The aim was to find, among 13 films that contain iodine, one whose band gap is 1.06 eV to within 0.10 eV. I used PBEsol in the unnamed plane-wave code and calculated one candidate at a time.

The table below lists the mean nearest-neighbour distance of each candidate, taken from earlier calculations.

```
candidate	crystal structure	film	mean nearest-neighbour distance (Å)
La2C3I(001)	–	13 Å, I at the surface	2.0193
Cd2As3I(001)	C2/c	15.6 Å	2.5985
Cs3RbI2Br2(10-10)	R-3m	7.4 Å	3.4716
VCr2As2I2(001)	C2/m	12.2 Å	2.5499
AlGaAg2As2I2(100)	C2	15.3 Å	2.4984
NaInI2(010)	–	12 Å, Na at the surface	3.1701
CuI(110)	zinc blende	6.3 Å	2.5280
Na3I2Br(11-20)	P-6m2	6.5 Å	2.9530
KInI2(010)	–	12 Å, K at the surface	3.3362
AgIO4(001)	I4_1/a	5.8 Å	1.8847
InI(010)	–	12 Å, In at the surface	3.1883
Cs3Rb3IBr2Cl3(100)	Cmm2	8.7 Å	3.4246
Rb2SiI5Br(100)	I4mm	3.9 Å	2.8172
```

I relied on a trend seen in earlier results for films that contain iodine: where the mean nearest-neighbour distance is larger, the band gap is mostly larger as well. I started with La2C3I(001), which gives 0.00 eV. That is too low, so I turned next to a crystal with a larger mean nearest-neighbour distance: CuI(110), whose mean nearest-neighbour distance is 2.5280 Å. It gives 0.84 eV. A straight line through the last two results puts the target at a mean nearest-neighbour distance of about 2.6612 Å. Of the remaining candidates, Cd2As3I(001) comes nearest, at 2.5985 Å. It gives 0.00 eV. The result for Cd2As3I(001) moved away from the target, against the rule of thumb, so the mean nearest-neighbour distance is not all that counts. I continue the search. Since the result is too low, the next candidate has a larger mean nearest-neighbour distance. I chose NaInI2(010) (3.1701 Å), which gives 1.36 eV. A straight line through the last two results puts the target at a mean nearest-neighbour distance of about 3.0440 Å. Of the remaining candidates, Na3I2Br(11-20) comes closest (2.9530 Å), and it gives 3.53 eV. Here the result for Na3I2Br(11-20) went against the rule of thumb, away from the target. Since the mean nearest-neighbour distance does not settle it, the search continues. Since the result is too high, the next candidate has a smaller mean nearest-neighbour distance. I chose Rb2SiI5Br(100) (2.8172 Å), which gives 1.05 eV. I stopped at Rb2SiI5Br(100), which gives 1.05 eV and so meets the target.